Following the minimum direct gap of WMo3O12 (Pm) as the strain along [100] under uniaxial stress changes, up to the target value

We want the strain along [100] under uniaxial stress at which WMo3O12 (Pm) has a minimum direct gap of 2.25 eV, give or take 0.03 eV. To find it we run vdW-DF-cx calculations with SIESTA. The geometries used here come from an earlier relaxation with rVV10. Now, runs can be done at -1.5, -0.75, 0, +0.75 and +1.5 %, but not at any other setting.

Beginning at −1.5 %, the result is 1.92 eV. An extreme setting was tried first, and its value is too low. The search therefore moves to the remaining side, starting with −0.75 %, which yields 2.08 eV. Following a straight line through the last two results lands us near +0.05 %. Running at the closest setting, 0 %, we get 2.23 eV. So we have hit the target of 2.25 eV within the tolerance, and it took three runs in total.